We want to know at which pressure the band gap of Li2O (antifluorite) comes to 4.937 eV, allowing a deviation of 0.009 eV. Calculations with PBEsol in Quantum ESPRESSO give the answer. Calculations are available at 0, 2.5, 5 and 10 GPa and at no other settings.

At 0 GPa, the first run gives a value of 4.891 eV.

The first run used a setting at one end of the range, and its value came out too low. Only settings on one side remain, so the next run uses 5 GPa. It gives 4.989 eV.

Following a straight line through the last two points, the target should lie near 2.3 GPa. So the next run is at 2.5 GPa, the closest setting, and gives 4.943 eV.

This meets the tolerance, and the search finishes.

The runs discussed above are gathered in the following table, listed in the order they were carried out.

```
pressure (GPa)  band gap (eV)
0                       4.891
5                       4.989
2.5                     4.943
```